**Which strain along [0001] under uniaxial stress gives the wanted volume per atom for AlTlPt4P3I3 (P3m1)**

The volume per atom of AlTlPt4P3I3 (P3m1) should come to 21.27 Å³, within 0.02 Å³. I searched for the strain along [0001] under uniaxial stress that does this, using PBEsol in VASP. The calculations can only be done at -4.5, -3, -1.5 and 0 %, so those are the values to pick from.

I began with a run at 0 %. It came out at 21.42 Å³.

The value is too high. From physics, stretching a crystal usually gives it more volume. So the next run uses -3 %. The result is 21.14 Å³.

A straight line through the last two runs reaches the target at about -1.6 %. The nearest available setting is -1.5 %. It gave 21.28 Å³.

This lies within the tolerance of the target. The search took three runs.